# Finding a crystal of the right band gap among crystals of space group I4_1md that contain sulfur

Using PBEsol in VASP, we calculate the band gap of 9 crystals of space group I4_1md that contain sulfur one at a time until one reaches 1.39 eV, within 0.06 eV. We begin from the volumes per atom obtained in earlier calculations, shown for each candidate in the table that follows.

\begin{tabular}{lr}
\hline
candidate & volume per atom (Å³) \\
\hline
Sr2S3 & 24.144 \\
NbS & 15.130 \\
BaSrS3 & 26.279 \\
V2SO2 & 14.086 \\
Ga2TeS2 & 25.120 \\
Ba2S3 & 27.551 \\
VGeS4 & 18.531 \\
In2TeS2 & 31.055 \\
GdAgSeS & 22.711 \\
\hline
\end{tabular}

Since earlier results for crystals of space group I4_1md that contain sulfur show that a larger volume per atom mostly comes with a larger band gap, we choose the next candidate with this in mind. We start with VGeS4 and obtain a band gap of 0.00 eV. The result is too low, so we pick Ba2S3, which has a larger volume per atom of 27.551 Å³. Its calculation gives 1.49 eV. Taking the last two results as points on a straight line places the target at a volume per atom near 26.946 Å³. With 26.279 Å³, BaSrS3 is the nearest remaining candidate. It gives 1.39 eV. This crystal satisfies the target of 1.39 eV, which ends the search.